A wanted strain normal to the plane for TaCo3 (Cu3Au type): finding the right biaxial strain in the (110) plane

The task is to find the biaxial strain in the (110) plane at which TaCo3 (Cu3Au type) has a strain normal to the plane of -1.66 %, within 0.20 %. For this, calculations are made with CHGNet 0.3.0 in the chgnet package. The choice of settings is limited, since a run can be set up only at -1.5, -0.75, +0.75 and +1.5 %.

To begin with, a calculation is made at -1.5 %. It gives 2.10 %. So far the result is too high. It is known that a crystal that is stretched in a plane usually gets thinner across it. Accordingly, +0.75 % is tried next, and -0.80 % is obtained. By a linear estimate through the last two points, about +1.42 % would be needed. The run is therefore made at +1.5 %, the nearest available setting, and gives -1.65 %. This is within the tolerance, so the search is complete.